Among 13 elemental crystals, we look for one with a Debye temperature within 10.0 K of 410.1 K. Calculations with MEAM in LAMMPS 22 Jul 2025 are run for one candidate at a time. We begin from earlier calculations, which give the following mean nearest-neighbour distance for the candidates.

\begin{tabular}{lrr}
\hline
candidate & structure & mean nearest-neighbour distance (Å) \\
\hline
Si & diamond & 2.35 \\
Zr & fcc & 3.21 \\
Pt & hcp & 2.76 \\
Y & hcp & 3.57 \\
Mg & fcc & 3.20 \\
Fe & bcc & 2.48 \\
Zr & hcp & 3.17 \\
V & bcc & 2.60 \\
Al & hcp & 2.83 \\
Al & P6\_3/mmc & 2.84 \\
Cr & bcc & 2.50 \\
Zr & P6/mmm & 3.00 \\
Pd & P6\_3/mmc & 2.75 \\
\hline
\end{tabular}

For elemental crystals, earlier results show that mean nearest-neighbour distance and Debye temperature mostly move in opposite directions: a larger mean nearest-neighbour distance usually means a lower Debye temperature. The choice follows from this.

1. The search starts with Cr, which gives 598.5 K.
2. This is too high, so the next candidate should have a larger mean nearest-neighbour distance: Zr (P6/mmm), with 3.00 Å. It gives 236.6 K.
3. A straight line through the last two results puts the target at a mean nearest-neighbour distance of about 2.76 Å. Among the remaining candidates, Pt comes nearest, with 2.76 Å, and gives 254.4 K.
4. The value falls short of the target, which points to a crystal with a smaller mean nearest-neighbour distance. V has 2.60 Å, and its calculation gives 406.0 K.

Since this result lies within the tolerance, this crystal is the one sought.